For ScN (rock salt), which share of Sc replaced by In brings the density to 6.989 g/cm³, within 0.200 g/cm³? We calculate it with LDA, using SIESTA. Any run has to use one of 0, 25, 50, 75 and 100 %. Settings in between are not available.

At 50 % the result is 6.631 g/cm³.

Too low, and with a single point the direction is unclear. A second run at 25 % gives 5.597 g/cm³.

The result moved away from the target, so the next run is at 75 %, the other way: 7.609 g/cm³.

The two neighbouring settings 50 % and 75 % give results on either side of 6.989 g/cm³, and both are outside the tolerance. 50 % is the nearer of the two, with 6.631 g/cm³. If we connect the two results with a straight line, it meets 6.989 g/cm³ at about 59 %.